Task: find which of 10 crystals that contain silver has an effective electron mass of 0.340 mₑ, within 0.010 mₑ. The effective electron mass is calculated for one candidate at a time with LAK in VASP. The band gap of each candidate is known from earlier calculations and is listed below.

| candidate | structure | band gap (eV) |
|---|---|---|
| InAgSeS | I2_12_12_1 | 0.9 |
| Cs2AgSbI6 | Fm-3m | 0.7 |
| AgBS2 | I-42d | 2.8 |
| GaAgO2 | R-3m | 1.2 |
| Cs2AgAsCl6 | Fm-3m | 1.7 |
| AgSbO3 | R-3 | 0.9 |
| Cs2AgSbCl6 | Fm-3m | 1.9 |
| NaAgO | I4/mmm | 1.5 |
| NaAgCl2 | R-3m | 3.3 |
| NaAgS | I4/mmm | 2.2 |

Guiding rule, from earlier results for crystals that contain silver: the band gap and the effective electron mass mostly rise together, so a larger band gap points to a larger effective electron mass.

Cs2AgAsCl6 is calculated first and gives 0.365 mₑ.

Since the result is above target, NaAgO is chosen for its smaller band gap of 1.5 eV. It gives 0.580 mₑ.

Against the rule of thumb, the result for NaAgO increased the distance to the target. Band gap does not account for everything, so further candidates are calculated. Since the result is above target, Cs2AgSbI6 is chosen for its smaller band gap of 0.7 eV. It gives 0.207 mₑ.

This is too low, so a crystal with a larger band gap is next: GaAgO2, with 1.2 eV. It gives 0.336 mₑ.

The value agrees with 0.340 mₑ within tolerance, which identifies this crystal as the one being searched for.